The task is to find the biaxial strain in the (010) plane at which the density of WSnO5 (Amm2) reaches 6.359 g/cm³, within 0.020 g/cm³. PBEsol calculations in SIESTA provide the answer. We can run calculations only at -2, -1, 0, +1 and +2 %.

A first calculation at +1 % returns 6.258 g/cm³. The current result is too low, and stretching a crystal usually lowers its density. The search therefore tries 0 % next and obtains 6.350 g/cm³. That meets the target of 6.359 g/cm³ within the tolerance, and the search stops.